A search among crystals of space group Fm-3m that contain oxygen for a wanted lattice parameter a

Calculations with PBEsol in VASP are used to search 9 crystals of space group Fm-3m that contain oxygen. The target is a lattice parameter a of 7.910 Å, with a tolerance of 0.030 Å. One candidate is calculated at a time.

For every candidate, the mean atomic mass is already known. The table lists it.

```
candidate  mean atomic mass (u)
SrInPb2O6                  71.3
TiTaSn2O6                  56.2
TiTaGe2O6                  47.0
BaTi2PbO6                  53.6
LaNbSn2O6                  56.5
Ba2HfTiO6                  59.7
Ba2ZrHfO6                  64.0
Li2NbVO6                   25.4
TiTaPb2O6                  73.9
```

We draw on earlier results for crystals of space group Fm-3m that contain oxygen. In these, a higher mean atomic mass usually comes with a larger lattice parameter a. The search is guided accordingly.

1. The starting candidate is SrInPb2O6. The value obtained is 8.608 Å.
2. This is too high. The next candidate should have a lower mean atomic mass. We take TiTaGe2O6, with a mean atomic mass of 47.0 u. It gives 7.831 Å.
3. Drawing a straight line through the last two points, we expect the target at a mean atomic mass of roughly 49.5 u. We take BaTi2PbO6 (53.6 u), the nearest remaining. The result is 7.907 Å.

The search is complete after three runs. This is the crystal sought.